This search varies the biaxial strain in the plane normal to [001] for Ni (hcp). The target is a volume per atom of 10.55 Å³, give or take 0.04 Å³. The calculations use PBEsol in the unnamed plane-wave code. The settings available for runs are -1.64, 0, +0.69 and +4.12 %, and no others.

The search begins with a run at +4.12 %, which gives 10.98 Å³. The current value is too high. The next setting follows from physics, because stretching a crystal usually gives it more volume. We choose 0 %. It yields 10.43 Å³. The last two runs, joined by a straight line, hit the target near +0.90 %. The closest available setting is +0.69 %, which gives 10.53 Å³. This is within the tolerance of the target, 10.55 Å³. The search ends here, after three runs.

The runs appear below in the order in which they were carried out.

| strain (%) | volume per atom (Å³) |
|---|---|
| 4.12 | 10.98 |
| 0 | 10.43 |
| 0.69 | 10.53 |